This search looks for the biaxial strain in the plane normal to [001] at which the width of the top valence band of SiC (wurtzite) equals 4.13 eV, to within 0.02 eV. All runs are done with PBE in the unnamed plane-wave code. The search is limited to the settings -3, -2.4, -1.8, -1.2, -0.6 and 0 %, since runs are possible there and nowhere else.

Starting at -1.8 %, the calculation gives 4.04 eV. The value lies below the target. Since the direction is not yet known, a second run follows at 0 %. It gives 3.84 eV. A straight line through the last two runs reaches the target at about -2.61 %. The nearest available setting is -2.4 %, which gives 4.14 eV. This is within the tolerance, and the search ends after three runs.

All runs are collected here in the order they were carried out.

| strain (%) | top valence band width (eV) |
|---|---|
| -1.8 | 4.04 |
| 0 | 3.84 |
| -2.4 | 4.14 |